Reaching a chosen band gap in Ca4SbBr2N (I-4m2) by adjusting the pressure

Using VASP 6.6.1 at the PBEsol level, we search for the pressure that brings the band gap of Ca4SbBr2N (I-4m2) to 1.18 eV within 0.01 eV. Runs are available at 0, 1, 2, 3 and 4 GPa and at no intermediate values.

A first calculation at 0 GPa returns 1.32 eV. An initial calculation at the limit of the range gave a value above the target. Only settings in one direction are therefore left, and 2 GPa follows with 1.23 eV. Linear estimation from the last two points suggests about 3.1 GPa, so 3 GPa is run next, yielding 1.19 eV. This value is within the tolerance, and the search stops here after three runs.